**Search for the biaxial strain in the (100) plane at which TiPd (Pmma) reaches a target minimum optical phonon frequency**

This section describes a search for the biaxial strain in the (100) plane that brings the minimum optical phonon frequency of TiPd (Pmma) to 68.02 cm⁻¹, with a tolerance of 0.50 cm⁻¹. All runs use LDA in the unnamed code. No setting other than -1.2, 0, +1.2 and +2.4 % can be used in a run.

The initial setting is 0 %, for which the calculation gives 75.66 cm⁻¹. The result is too high, and one run does not show which way the setting should be changed. A second run is therefore made at +1.2 %, giving 71.97 cm⁻¹.

From a linear estimate based on the last two results, the target is expected near +2.5 %. The closest setting that can be used is +2.4 %, where 68.27 cm⁻¹ is obtained. This is within the tolerance around the target of 68.02 cm⁻¹, and the search is ended after three runs.

The runs described in this section are collected below in the sequence in which they were made.

```
strain (%)  min. optical phonon at Γ (cm⁻¹)
0                                     75.66
1.2                                   71.97
2.4                                   68.27
```